### Identifying a crystal with a prescribed minimum direct gap among crystals of space group Cm

We searched among 12 crystals of space group Cm for one with a minimum direct gap of 1.245 eV, within 0.090 eV, calculating the minimum direct gap with PBE in GPAW 26.7.0 for one candidate at a time. The mean atomic mass of each candidate is already known and is listed in the following table.

| candidate | mean atomic mass (u) |
|---|---|
| Al6SbAs4P | 51.2 |
| ZnCd3S4 | 66.4 |
| Sb2Te2Se | 115.5 |
| AlGaIn2Se6 | 80.0 |
| TaNbSe5 | 95.5 |
| Mg3CdO4 | 31.2 |
| Si2Sn2SO7 | 36.5 |
| B2SbN3 | 30.9 |
| YSc3In2N6 | 44.8 |
| YAl2GaN4 | 33.6 |
| MgSnBi2O6 | 65.7 |
| Al2Ga2InSb5 | 91.7 |

The choice of candidates was guided by earlier results for crystals of space group Cm, in which a higher mean atomic mass mostly goes together with a smaller minimum direct gap.

For the first candidate, MgSnBi2O6, we obtain a minimum direct gap of 3.036 eV.

As the value lies above the target, the search continued with Sb2Te2Se, which has a higher mean atomic mass of 115.5 u and gives 0.209 eV.

Going by a linear estimate through the last two results, the target lies at a mean atomic mass near 97.2 u. Among the remaining crystals, TaNbSe5 is closest with 95.5 u, and it gives 0.684 eV.

A straight line through the last two results puts the target at a mean atomic mass of about 71.9 u. Of those left, ZnCd3S4 comes nearest (66.4 u), and it gives 1.209 eV.

With agreement within the tolerance, this crystal is the one sought, found after four runs.